**In search of the right share of Sb replaced by Bi: the volume per atom of V3Sb2 (R-3m)**

Calculations with PET-MAD-S 1.6, performed in UPET, are used to locate the share of Sb replaced by Bi at which V3Sb2 (R-3m) has a volume per atom of 18.097 Å³, within 0.080 Å³. Calculations are available only at the following settings: 0, 25, 50, 75 and 100 %.

The search begins at 75 %, where the result is 18.816 Å³. The result is too high. To learn which way the value moves, a second calculation is made at 100 %, which returns 19.394 Å³. The two latest results, joined by a straight line, suggest about 44 %. At 50 %, the closest available value, the calculation gives 18.299 Å³. The change was in the right sense but too small, and the search proceeds further, to 0 %, where the result is 17.769 Å³. Drawing a straight line through the last two points places the target near 31 %. The run is made at 25 %, the nearest possible setting, and returns 18.041 Å³. The value is acceptably close to 18.097 Å³, and no further runs are required.